Searching crystals of three elements for a given shear modulus

Among 14 crystals of three elements, we look for one with a shear modulus of 25.88 GPa ± 6.00 GPa. Candidates are calculated one by one with r2SCAN+rVV10 in the unnamed plane-wave code. Earlier calculations give the formation energy of each candidate:

\begin{tabular}{lrr}
\hline
candidate & structure & formation energy (eV/atom) \\
\hline
As2Te2Se & R-3m & -0.048 \\
SrTiO3 & cubic perovskite & -3.532 \\
Sc3GaN4 & Pmmm & -1.724 \\
SnPb2I6 & P-3m1 & -0.937 \\
WTeSe & P6\_3mc & -0.320 \\
Ti4C3N & Pm-3m & -1.340 \\
NbAlO4 & Pbcn & -3.133 \\
Pb3I5Br & P3m1 & -1.044 \\
CrCu2S4 & P-42m & -0.493 \\
SiSnS4 & P-4m2 & -0.576 \\
Ga2TeSe & P6\_3mc & -0.513 \\
Ca3SnO & Pm-3m & -1.848 \\
Zr2SeS3 & P3m1 & -1.802 \\
WMoO4 & P-6m2 & -2.083 \\
\hline
\end{tabular}

Since earlier results for crystals of three elements mostly pair a higher formation energy with a lower shear modulus, the search is guided by the formation energy.

The first candidate is WTeSe. Its shear modulus comes out as 36.06 GPa.

To lower the result, the next crystal has a higher formation energy: As2Te2Se, -0.048 eV/atom, giving 23.44 GPa.

The search is over: this is the crystal sought. Total: two runs.